For WMoSi3Ge (Amm2), I searched for the strain along [001] under uniaxial stress that gives a volume per atom of 13.852 Å³, within 0.010 Å³. The runs used PBE in the unnamed plane-wave code. The runs are limited to -2.25, -1.5, -0.75 and 0 %.

At 0 %, the first result is 14.057 Å³. Right now the value is too high. Since stretching a crystal usually gives it more volume, I moved to -1.5 %. The value there is 13.922 Å³. From the last two runs, a linear estimate gives about -2.28 %. The closest available choice is -2.25 %. The result there is 13.855 Å³. That result meets the target within the tolerance. No further runs are needed.